To answer at which share of Pd replaced by Au the volume per atom of Pd (fcc) reaches 16.3 Å³ within 0.1 Å³, runs with PBEsol in Quantum ESPRESSO are carried out. Within this work, runs are possible at 0, 25, 50, 75 and 100 % and at no other settings.

Starting at 100 %, the calculation gives 17.0 Å³. A value that is too high at an end of the range leaves just one direction to go. So the search moves to 75 %. This run gives 16.3 Å³. With this value inside the tolerance, the search is complete after two runs.